The task is to find, among 11 crystals that contain lead, a crystal with a band gap of 1.74 eV give or take 0.10 eV. We work through the candidates one by one, using mBJ in VASP 6.6.1. Before these calculations, all structures were relaxed with PBEsol. For every candidate, the mean atomic mass is known in advance and listed below.

| candidate | mean atomic mass (u) |
|---|---|
| PbSe2O5 (P2_1/c) | 55.6 |
| SnPb4Te5 (C2/m) | 158.6 |
| HfSnPb2O6 (P4/mmm) | 80.8 |
| Si2PbC3 (I-4m2) | 49.9 |
| GePbN2O (Cm) | 64.8 |
| BaTi2PbO6 (P4/mmm) | 53.6 |
| ZrPbO4 (I4_1/amd) | 60.4 |
| BaPbO3 (I4/mcm) | 78.5 |
| SiGeSnPbO8 (P2) | 46.2 |
| Pb4TeSe3 (Pm-3m) | 149.2 |
| Zr2SiPbO8 (I-4m2) | 45.5 |

Among crystals that contain lead, a higher mean atomic mass usually goes with a smaller band gap, according to earlier results. This helps us decide which candidate to try next.

The search opens with SiGeSnPbO8, whose calculated band gap is 2.18 eV. Too high. The next candidate should have a higher mean atomic mass, so we pick ZrPbO4, with 60.4 u, and get 1.97 eV. A straight line through the last two results puts the target at a mean atomic mass of about 76.0 u. Of the candidates left, BaPbO3 comes nearest (78.5 u), and it gives 0.30 eV. Drawing a straight line through the last two results, we expect the target near a mean atomic mass of 62.9 u. The closest remaining candidate is GePbN2O, at 64.8 u, which gives 1.68 eV. So this crystal is the one we were searching for, and we can stop here.